The aim is to establish the pressure for which the lattice parameter a of GaAs (Pa-3) lies within 0.0090 Å of 6.9129 Å. To this end, runs at several settings were made with r2SCAN in VASP. Only the settings 0, 1.5, 3 and 6 GPa are accessible to calculation.

A first calculation at 0 GPa yields 6.9625 Å. The next run uses 3 GPa and gives 6.8689 Å. This setting was chosen because the value so far was too high, and pressure usually shortens the lattice parameters. On a linear estimate from the preceding two runs, the target should be met near 1.6 GPa. The next run is at 1.5 GPa, the nearest setting available, and gives 6.9127 Å. The deviation from the target is within the tolerance, and the search ends here.